For BaCd2SeC (P3m1), the question is which biaxial strain in the (0001) plane brings the density to 6.342 g/cm³, within 0.010 g/cm³. This is answered by calculations with PBEsol in VASP 6.6.1. Runs are limited to -1, 0, +1 and +2 %, and no intermediate settings are available.

A first calculation is made at 0 % and gives 6.502 g/cm³. Physically, stretching a crystal usually lowers its density. As the value so far is too high, the next run was made with +2 %, which yields 6.345 g/cm³. The deviation from the target is now within the tolerance. In all, two runs were made.